Finding the biaxial strain in the (10-10) plane that gives MgZnO2 (R3m) a target density

The question here is at which biaxial strain in the (10-10) plane the density of MgZnO2 (R3m) reaches 4.17 g/cm³, within 0.01 g/cm³, and we answer it with PBE calculations in SIESTA. Only the settings -2, -1, 0, +1 and +2 % are available for runs, so the search is limited to these.

The first run, at 0 %, gives 4.08 g/cm³. Our current value is too low. Physics points the way here: stretching a crystal usually lowers its density. Following that, we moved to -1 % and obtained 4.11 g/cm³. Fitting a straight line through the two most recent results gives about -3.0 %, and the nearest setting, -2 %, yields 4.16 g/cm³. With that, the result sits within the tolerance of the target, and the search closes after three runs.